## Search of crystals of space group R3m for a set value of minimum optical phonon frequency

A minimum optical phonon frequency of 90 cm⁻¹, to within 2 cm⁻¹, is sought among 8 crystals of space group R3m. Each candidate in turn is calculated with PBEsol in GPAW.

For each candidate, the volume per atom is already known from previous calculations and is tabulated below.

| candidate | volume per atom (Å³) |
|---|---|
| Bi3Sb | 33.3 |
| MgHgSe2 | 27.6 |
| MgCdSe2 | 27.1 |
| NaAsSe2 | 22.9 |
| MoSiC2 | 11.5 |
| LiAsSe2 | 20.6 |
| Na2Li2SeS | 20.8 |
| MgZnSe2 | 24.2 |

The choice is guided by earlier results for crystals of space group R3m: within that group, those with a larger volume per atom mostly show a lower minimum optical phonon frequency. The search starts with MgHgSe2, which gives 32 cm⁻¹. The value is too low. A crystal with a smaller volume per atom is taken next, LiAsSe2 (20.6 Å³), and gives 91 cm⁻¹. The crystal sought has therefore been found, after two runs.